The task is to find, among 13 crystals of space group Pmn2_1, a crystal whose mean nearest-neighbour distance is 1.944 Å within 0.030 Å. Each candidate is calculated in turn with PBEsol, using GPAW 26.7.0. Each candidate comes with its mean atomic mass, which is already known:

```
candidate  mean atomic mass (u)
NiPdSi2                   55.32
ScTaSn2                  115.83
LaLu2ScS6                 72.62
TaPtSi2                  108.05
Zn3WN4                    54.50
PtIrSi2                  110.87
CoAsS                     55.30
AlAuSeS                   83.75
TiNiSiGe                  51.82
PtIrGe2                  133.14
FeNiB2                    34.04
GaInSb2                  107.02
ScAlAsP                   44.46
```

Among crystals of space group Pmn2_1, a higher mean atomic mass mostly goes with a larger mean nearest-neighbour distance, as earlier results show. The search uses this to pick candidates.

1. Starting with CoAsS, the mean nearest-neighbour distance comes out as 2.242 Å.
2. The value exceeds the target. A crystal with a lower mean atomic mass is next, FeNiB2 with 34.04 u, and it gives 1.961 Å.

The match is within the tolerance, so the search over crystals is complete.